## Which pressure gives SrPbP (P-6m2) the wanted Fermi velocity

The target was a Fermi velocity of 6.271 ×10⁵ m/s for SrPbP (P-6m2), within 0.003 ×10⁵ m/s, reached by varying the pressure. The calculations used LDA in FLEUR. The geometries came from an earlier relaxation with PBE. Runs were possible only at 0, 2, 4 and 6 GPa.

At 4 GPa, the first run gave 6.279 ×10⁵ m/s.

The value was above the target. With a single run the direction was unknown, so a second run followed at 2 GPa, giving 6.359 ×10⁵ m/s.

The result moved away from the target. A run on the other side, at 6 GPa, gave 6.271 ×10⁵ m/s.

The result fell inside the tolerance, so no further runs were made. The search took three runs.

All runs described above are listed below in the order in which they were made.

<table>
<tr><th>pressure (GPa)</th><th>mean Fermi velocity (×10⁵ m/s)</th></tr>
<tr><td>4</td><td>6.279</td></tr>
<tr><td>2</td><td>6.359</td></tr>
<tr><td>6</td><td>6.271</td></tr>
</table>